The task is to find the biaxial strain in the (001) plane that brings the volume per atom of SnSiO4 (Cmmm) to 10.313 Å³, within 0.020 Å³, with PBE calculations in VASP 6.6.1. Runs could be performed at 0, +0.8, +1.6 and +2.4 % and at no other settings.

At 0 %, the first run yields 10.216 Å³. The value so far is too low. Since stretching a crystal usually gives it more volume, the next setting is +0.8 %, which gives 10.327 Å³. This falls within the tolerance, which concludes the search.